The task is to find which of 11 crystals of space group R-3 that contain oxygen has a minimum direct gap of 5.6 eV, give or take 0.1 eV. Each candidate is calculated in turn with LDA, using FLEUR. The crystal structures used here had been relaxed beforehand with a different method, PBEsol.

We already know the mean atomic mass of all candidates. The table lists it.

```
candidate  mean atomic mass (u)
LuGaO3                       59
TiMnO3                       30
CaSnO3                       41
Al2O3                        20
Li2TaNbO6                    38
MgSiO3                       20
La2TiZnO6                    49
Li8ZrO6                      16
Li8HfO6                      22
MgTiO3                       24
Li8SnO6                      18
```

In earlier results for crystals of space group R-3 that contain oxygen, the mean atomic mass and the minimum direct gap have mostly moved in opposite directions, so that a higher mean atomic mass meant a smaller minimum direct gap. The search follows this trend. The first candidate is Al2O3, whose minimum direct gap comes out at 5.8 eV. This is too high, so the next candidate should have a higher mean atomic mass: Li8HfO6, with 22 u. It gives 5.6 eV. The value now falls within the accepted range around the target, so this is the crystal the search was after.